Calculations with PET-OMAD-S, run in UPET 0.3.1, were used to find the biaxial strain in the (001) plane that brings the strain normal to the plane of Ba3SrSi8 (Cmmm) to 1.1 %, allowing a deviation of 0.2 %. Calculations for this entry are available only at -1.6, -0.8, +0.8 and +1.6 %.

The opening run is made at −1.6 % and comes out at 2.3 %.

The value so far is too high, and since a crystal that is stretched in a plane usually gets thinner across it, the next setting to try is +0.8 %, which gives −0.7 %.

A straight line through the last two runs reaches the target at about −0.64 %. The nearest available setting is −0.8 %, which gives 1.0 %.

The result lies within the allowed deviation from the target, so the search ends after three runs.